This page records a search among 11 crystals that contain sulfur for a density of 3.7 g/cm³ (tolerance 0.2 g/cm³). Each candidate was calculated individually with PBEsol as implemented in VASP.

Each candidate is listed below together with its known mean atomic mass.

\begin{tabular}{lrr}
\hline
candidate & structure & mean atomic mass (u) \\
\hline
Pb2TeS & C2/m & 143.51 \\
HgSnS2 & P4/mmm & 95.86 \\
ZnCu2SnSeS3 & P1 & 60.79 \\
Zn2SeS & I-42m & 60.45 \\
InAgTeS & I2\_12\_12\_1 & 95.59 \\
HfTiS4 & R-3m & 59.10 \\
CdHgS2 & Ima2 & 94.28 \\
Na2Sr2CS & P-6 & 44.22 \\
Ba2VSiS6 & P-3m1 & 54.60 \\
BaAu2S2 & I4/mmm & 119.08 \\
Bi4S3 & R-3m & 133.16 \\
\hline
\end{tabular}

Among crystals that contain sulfur, a higher mean atomic mass has in earlier results mostly gone together with a higher density, and the search makes use of this. The value obtained for ZnCu2SnSeS3, the starting candidate, is 5.0 g/cm³. To lower the result, a candidate with a lower mean atomic mass is needed. Na2Sr2CS, at 44.22 u, gives 3.4 g/cm³. Linear estimate from the last two points: target at a mean atomic mass of about 47.33 u. Closest remaining candidate: Ba2VSiS6, at 54.60 u. Result: 4.3 g/cm³. The search ends here without a match. Going by the results so far and the rule that guided the search, the wanted crystal should have a mean atomic mass between 44.22 u and 54.60 u, but none of the untried candidates falls in that range. The closest result was that of Na2Sr2CS, at 3.4 g/cm³.